### Target mean nearest-neighbour distance for Zn5Se4S (R3m): search over biaxial strain in the (0001) plane

Task: find the biaxial strain in the (0001) plane at which the mean nearest-neighbour distance of Zn5Se4S (R3m) reaches 2.417 Å, within 0.001 Å. Each run calculates the mean nearest-neighbour distance with Stillinger-Weber in LAMMPS. The available settings are -0.5, 0, +0.5 and +1 %. Runs at other settings are not possible.

A first run at 0 % yields 2.421 Å. So far the value is too high. Given that stretching a crystal usually moves its atoms apart, -0.5 % is run next and produces 2.416 Å. With this result inside the tolerance, the search for 2.417 Å is complete. By interpolation, the setting for exactly 2.417 Å is about -0.400 %.